The task is to find the thickness of a film with (11-20) faces that puts the minimum direct gap of Zn2SeS (P3m1) at 3.0 eV, with a tolerance of 0.1 eV. We calculate with PBEsol+D3(BJ), using GPAW 26.7.0. Structure relaxation was done separately, with PBE. The available settings are 4, 5.9, 7.9 and 9.9 Å. There are no runs at any other setting.

First run, at 5.9 Å: 2.4 eV. Too low, and one run alone gives no direction. At 9.9 Å the result is 2.0 eV.

Wrong direction. We go to 4 Å, on the other side, and get 3.0 eV. That meets the target of 3.0 eV within the tolerance, which ends the search.